Calculations with PBE in CP2K 2026.2 are used to search 11 crystals that contain germanium. The target is a band gap of 0.52 eV, with a tolerance of 0.08 eV. One candidate is calculated at a time. The crystal structures had been relaxed beforehand with PBEsol.

Below, the candidates appear with their known mean atomic mass.

| candidate | structure | mean atomic mass (u) |
|---|---|---|
| Mg4SiGeSn2N8 | P1 | 34 |
| GeSe2 | I-42d | 77 |
| Si3Ge | Pmm2 | 39 |
| HfSi3Ge2N8 | Cm | 37 |
| Si3Ge13 | Cm | 64 |
| Fe13Ge3 | Pm-3m | 59 |
| PdPtSiGe | Cc | 101 |
| SiGe2PbO8 | Cmmm | 42 |
| ZrGeO3 | Pnma | 42 |
| Pt4SiGe | P-6m2 | 147 |
| NiPdGe2 | Pmc2_1 | 78 |

Earlier results for crystals that contain germanium show a pattern. Those with a higher mean atomic mass mostly have a smaller band gap. This guides the choice of candidates.

First, Fe13Ge3 is calculated. Its band gap is 0.00 eV. This is too low. The next candidate should have a lower mean atomic mass. We take Si3Ge, with a mean atomic mass of 39 u. It gives 0.47 eV. The result matches the target of 0.52 eV. This crystal is the one sought.